**Ionisation energy among films with (100) faces that contain silicon**

Out of 12 films with (100) faces that contain silicon, we want the one with an ionisation energy of 4.70 eV, within 0.20 eV. Calculations use r2SCAN in VASP 6.6.1 and treat one candidate at a time. Before starting, it helps to collect what earlier calculations tell us about the mean nearest-neighbour distance of each candidate:

| candidate | crystal structure | film | mean nearest-neighbour distance (Å) |
|---|---|---|---|
| NaAlSi(100) | P4/nmm | 8.2 Å | 2.6893 |
| ZrSiGe2O8(100) | Cmmm | 9.3 Å | 1.8298 |
| HfSiO4(100) | P-42_1m | 4.5 Å | 1.6820 |
| SiC(100) | Pmma | 9.0 Å | 1.7663 |
| TiSiO4(100) | C2/m | 8.9 Å | 1.7827 |
| SiGeO4(100) | Cmmm | 6.1 Å | 1.7384 |
| NiSi2P3(100) | Imm2 | 7.0 Å | 2.2028 |
| NbSi2BiO8(100) | I-4m2 | 10.2 Å | 1.7198 |
| BaMgSi(100) | P4/nmm | 9.2 Å | 2.9118 |
| SiO2(100) | P4_12_12 | 7.6 Å | 1.6146 |
| Ti2PdPtSi2(100) | Pmn2_1 | 3.8 Å | 2.4949 |
| CdAg2SiTe4(100) | I-42m | 15.7 Å | 2.6147 |

Earlier results for films with (100) faces that contain silicon show that those with a larger mean nearest-neighbour distance mostly have a lower ionisation energy. We use this to decide which candidate to try next.

For TiSiO4(100), the first crystal we calculate, the ionisation energy is 6.02 eV. That is too high, so the next candidate has a larger mean nearest-neighbour distance: NiSi2P3(100), with 2.2028 Å. It gives 5.49 eV. A linear estimate from the last two points suggests a mean nearest-neighbour distance near 2.8290 Å. The closest remaining candidate is BaMgSi(100), at 2.9118 Å, which gives 2.48 eV. Drawing a straight line through the last two results, we expect the target at a mean nearest-neighbour distance of roughly 2.3889 Å. We take Ti2PdPtSi2(100) (2.4949 Å) and obtain 4.57 eV. We have found the crystal we were looking for, after four runs.